Minimum direct gap of BaSrHfTiO6 (I-4) as a function of biaxial strain in the (110) plane

For BaSrHfTiO6 (I-4), we look for the biaxial strain in the (110) plane that gives a minimum direct gap of 2.938 eV within 0.009 eV. The minimum direct gap is calculated with SCAN, using VASP. The structures used here are not relaxed with the same method. They were relaxed earlier with PBEsol. Runs can be done at -2, -1, 0, +1 and +2 %, and at no other setting.

We start at 0 %. The result is 3.051 eV. The result is too high, and one point does not give a direction. A second run at +1 % gives 2.964 eV.

That was a step in the right direction, though not far enough. At +2 %, further on, the result is 2.919 eV. No available setting meets the tolerance. The settings +1 % and +2 % are neighbours, and the target of 2.938 eV falls between their results. Of these, +2 % comes closest, with 2.919 eV. Linear interpolation between them places the target at about +1.6 %.